This entry records a search over strain along [110] under uniaxial stress for ZnSe (zinc blende). The target is a minimum direct gap of 1.779 eV, within 0.007 eV, and each run is an r2SCAN calculation in the unnamed plane-wave code. The available runs cover 0, +0.75, +1.5 and +2.25 % and nothing in between.

The first run, at 0 %, gives 1.868 eV.
My first run used a setting at one end of the available range, and the value came out too high. That left only the settings on one side. I ran +1.5 % next, and it gave 1.800 eV.
Drawing a straight line through the last two results puts the target at about +1.96 %. At +2.25 %, the nearest setting I can use, the result is 1.766 eV.
This search has no successful setting. Between the neighbouring settings +1.5 % and +2.25 % the result passes the target of 1.779 eV, but neither run lands within the tolerance. I record +2.25 %, at 1.766 eV, as the closest. A straight line between the two results crosses the target at about +1.96 %.